## Search among films with (110) faces for a prescribed ionisation energy

From a set of 11 films with (110) faces, a crystal with an ionisation energy of 7.8 eV, within 0.1 eV, is to be found by successive PBE calculations with VASP. The band gap of each candidate, as known from earlier calculations, is listed in the following table.

```
candidate       crystal structure                     film  band gap (eV)
Na2HgO2(110)                    –   7 Å, Hg at the surface            1.9
HfSiO4(110)              I4_1/amd                    7.0 Å            4.2
MgGeP2(110)                 I-42d                    8.2 Å            1.0
Cs2ScInF6(110)              Fm-3m                    6.7 Å            4.2
RbKAu2(110)               Heusler                   11.6 Å            0.7
GaAs(110)             zinc blende                    6.1 Å            0.4
Si7Se2S12(110)                  –  14 Å, Se at the surface            2.1
GdO(110)              zinc blende                    7.6 Å            0.2
VCrO4(110)                   Cmcm                   13.9 Å            0.2
Cs2GaAgF6(110)              Fm-3m                    9.5 Å            2.6
Si(110)                   diamond         11.6 Å, H-capped            1.0
```

For films with (110) faces, it is known from earlier results that the ionisation energy is mostly higher where the band gap is larger. This relation is applied when candidates are chosen.

1. Calculation of the first candidate, GaAs(110), gives 5.0 eV.
2. A larger band gap is sought next because the value is too low, and HfSiO4(110), with a band gap of 4.2 eV, gives 7.8 eV.

With this value, the target of 7.8 eV is reached, and this crystal was taken as the answer after two runs.